MoTeSe (P-6m2): setting the maximum zone-centre phonon frequency without LO shift by biaxial strain in the (0001) plane

The question is which biaxial strain in the (0001) plane brings the maximum zone-centre phonon frequency without LO shift of MoTeSe (P-6m2) to 313.1 cm⁻¹, within 0.8 cm⁻¹. Calculations with rev-vdW-DF2 in Quantum ESPRESSO answer it. The available settings are 0, +1.2, +2.4 and +3.6 %. No others can be run.

Run one is at 0 %. It gives 329.4 cm⁻¹. The first setting lay at the edge of the range. The resulting value was too high. The search could only continue in one direction. It continued with +1.2 %. The value there is 324.6 cm⁻¹. Fitting a straight line to the last two points puts the target at about +4.1 %. The run at +3.6 %, the nearest option, gives 313.3 cm⁻¹. The value falls inside the tolerance. The search took three runs in all.

Below is the full list of runs, from first to last.

<table>
<tr><th>strain (%)</th><th>max. phonon at Γ, no LO shift (cm⁻¹)</th></tr>
<tr><td>0</td><td>329.4</td></tr>
<tr><td>1.2</td><td>324.6</td></tr>
<tr><td>3.6</td><td>313.3</td></tr>
</table>